Among 10 crystals of space group P-43m, the task is to find one with a density of 6.9 g/cm³, within 0.1 g/cm³. The density is calculated with HSE06 in the unnamed code, one candidate at a time.

For each candidate, the mean atomic mass is already known and is given in the following table.

```
candidate,mean atomic mass (u)
ScB3N4,17
Ti4PdPt3Ge4,98
B4As3N,35
Hg3PbS4,117
Mg3ZnTe4,81
ZnGa3N4,41
ScAl3N4,23
CuBC4N4,18
ScIn3N4,56
ScGa3N4,39
```

The selection is guided by a trend seen in earlier results for crystals of space group P-43m: a higher mean atomic mass mostly comes with a higher density. Starting with ScB3N4, the calculated density is 3.6 g/cm³. This is too low, so the next candidate has a higher mean atomic mass: Mg3ZnTe4, whose mean atomic mass is 81 u. It gives 4.1 g/cm³. That is too low. A candidate with a higher mean atomic mass is needed, so Hg3PbS4 (117 u) comes next and gives 6.9 g/cm³. This is the crystal the search was looking for.